The search covers 12 films that contain oxygen and seeks an electron affinity of 3.3 eV, within 0.1 eV. Each step is one rVV10 calculation in VASP 6.6.1. The geometries come from a prior relaxation with PBEsol. Earlier calculations give the band gap of each candidate:

| candidate | crystal structure | film | band gap (eV) |
|---|---|---|---|
| SiO2(101) | rutile | 4.5 Å | 5.201 |
| LiTaO3(11-20) | R3c | 5.1 Å | 3.818 |
| Ga2O3(0001) | R-3c | 9.0 Å | 2.813 |
| TaPO5(100) | – | 10 Å, O at the surface | 2.485 |
| Li9AgO5(311) | – | 14 Å, Ag at the surface | 1.014 |
| HfO2(100) | Pca2_1 | 10.4 Å | 4.020 |
| Li2O(311) | – | 14 Å, Li at the surface | 2.522 |
| Ti2SiO3(11-20) | – | 8 Å, Si at the surface | 0.386 |
| Al2O3(11-20) | R3m | 9.1 Å | 3.219 |
| Ba2HfO4(001) | I4/mmm | 20.0 Å | 2.561 |
| YNbO4(001) | P2/c | 10.5 Å | 3.602 |
| Ta3P3Se2O13(100) | – | 10 Å, Se at the surface | 0.743 |

For films that contain oxygen, a larger band gap has mostly gone with a smaller electron affinity in earlier results, and the choice follows this. First candidate: YNbO4(001), with 3.7 eV. The value exceeds the target, so the choice moves to a larger band gap. HfO2(100) (4.020 eV) gives 3.3 eV. This matches the target of 3.3 eV, so this crystal is the one sought. The search ends after two runs.